The biaxial strain in the (10-10) plane at which the strain normal to the plane of In6As5N (P31m) reaches -0.669 %, within 0.080 %, was sought by calculations at the PBEsol level with VASP. No runs can be carried out except at -1, -0.5, +0.5 and +1 %.

At -0.5 %, a value of 0.465 % was obtained in the first run.

So far the result is too high. It is known that a crystal that is stretched in a plane usually gets thinner across it. Accordingly, +0.5 % is chosen as the next setting, and -0.447 % is obtained.

The direction of the last step was correct, but a larger change was required. At +1 %, -0.830 % was obtained.

No setting is found that meets the tolerance. The results for the neighbouring settings +0.5 % and +1 % enclose the target of -0.669 % without reaching it closely enough. The best result, -0.830 %, is recorded for +1 %. Linear interpolation gives about +0.79 % as the point where the target would be met.